We search among 9 crystals of space group Cmmm that contain silicon for one whose maximum zone-centre phonon frequency without LO shift equals 332.63 cm⁻¹ to within 20.00 cm⁻¹. Each candidate is calculated in turn, using SevenNet-l3i5 in SevenNet 0.13.0. The table below lists, for each candidate, the volume per atom obtained in earlier calculations.

| candidate | volume per atom (Å³) |
|---|---|
| Ba3MgSi8 | 24.5 |
| NiPd3Si8 | 15.5 |
| Co3IrSi8 | 13.4 |
| TiSiO4 | 9.3 |
| HfSiO4 | 10.3 |
| SiTeO4 | 11.0 |
| Ba3EuSi8 | 24.5 |
| SnSiO4 | 10.1 |
| ZrSiO4 | 10.7 |

Among crystals of space group Cmmm that contain silicon, a larger volume per atom has mostly gone together with a lower maximum zone-centre phonon frequency without LO shift in earlier results, and the search uses this to decide which candidate to try. The search begins with SiTeO4, which yields 746.46 cm⁻¹. Being above the target, the result points toward a larger volume per atom, so we calculate Ba3EuSi8 (24.5 Å³) and find 343.88 cm⁻¹. With that, the search is over, since this crystal matches the target within the tolerance after two runs.